Which of 10 crystals that contain cadmium has an effective electron mass of 0.05 mₑ, within 0.01 mₑ? To find out, we run WC calculations in FLEUR MaX-R8.1, one candidate per run. These calculations start from structures relaxed earlier with another method, namely PBEsol. So we start from what earlier calculations give for the minimum direct gap of each candidate:

| candidate | minimum direct gap (eV) |
|---|---|
| Zn2Cd2SeS3 (P3m1) | 0.680 |
| ZnCdGe2O6 (R3) | 2.035 |
| CdSe (wurtzite) | 0.515 |
| KCdP (P4/nmm) | 0.599 |
| BeCdSeS (R3m) | 1.822 |
| ZnCdSeS (R3m) | 1.027 |
| MgIn4CdO8 (F-43m) | 1.455 |
| Cd2SeS (P-4m2) | 0.652 |
| CdSe (zinc blende) | 0.439 |
| Be5CdSe6 (P3m1) | 1.406 |

Going by earlier results for crystals that contain cadmium, those whose minimum direct gap is larger mostly have an effective electron mass that is larger. That steers the next pick.

Our first calculation is for Zn2Cd2SeS3, which comes to 0.11 mₑ.

The value is too high. A crystal with a smaller minimum direct gap is taken next, CdSe (zinc blende) (0.439 eV), and gives 0.04 mₑ.

Here we have it: this crystal is the one we wanted.